### Which thickness of a film with (0001) faces gives Li3Sb (P6_3/mmc) the desired band gap

Target: a band gap of 1.051 eV for Li3Sb (P6_3/mmc), within 0.040 eV. Setting: thickness of a film with (0001) faces. Method: PBE in SIESTA 5.4.2. Calculations are available only at 4.2, 8.3, 12.5 and 16.7 Å.

A first run at 4.2 Å yields 1.591 eV. The search began at an end of the available settings. That result exceeds the target. The next candidate is 8.3 Å, on the only side left. It yields 1.075 eV. The target is reached within the tolerance. In total, two runs were made.